Which of 14 crystals of four elements has a formation energy of −1.2687 eV/atom, within 0.1000 eV/atom? We calculate the formation energy one candidate at a time with PBE in VASP 6.6.1. The table shows the mean nearest-neighbour distance of every candidate, taken from earlier calculations.

| candidate | mean nearest-neighbour distance (Å) |
|---|---|
| HfTi2V2Si3 (Pm) | 2.540 |
| AgSn2SbO6 (R3) | 2.097 |
| TaNbGaCo3 (P-6m2) | 2.495 |
| SiGeSnO6 (Cc) | 1.735 |
| In3SbPN (Imm2) | 2.465 |
| YScAl2O6 (R3) | 1.961 |
| Cs2InAgI6 (Fm-3m) | 3.242 |
| HfSi2GeO8 (Pm) | 1.853 |
| Y2Sc3InSb6 (Cm) | 2.991 |
| Sn5Te3SeS (I4mm) | 2.939 |
| HfTi2WC4 (C2/m) | 2.182 |
| LaTiTaO6 (P312) | 2.035 |
| ScZn4InO7 (P6_3/mmc) | 2.012 |
| Ga2In3As2P3 (Imm2) | 2.524 |

Earlier results for crystals of four elements show that those with a larger mean nearest-neighbour distance mostly have a higher formation energy, and this guides the choice. Our first calculation, for In3SbPN, yields a formation energy of 0.1224 eV/atom. We are above the target and move to a smaller mean nearest-neighbour distance: YScAl2O6, at 1.961 Å, yields −3.2085 eV/atom. By linear estimate from the last two results, the target lies near a mean nearest-neighbour distance of 2.255 Å. The closest remaining candidate, HfTi2WC4 at 2.182 Å, gives −0.7125 eV/atom. The linear estimate through the last two points is a mean nearest-neighbour distance of 2.133 Å. The nearest candidate still open is AgSn2SbO6, with 2.097 Å. The result is −1.2281 eV/atom. This is the crystal in question, and the search ends after four runs.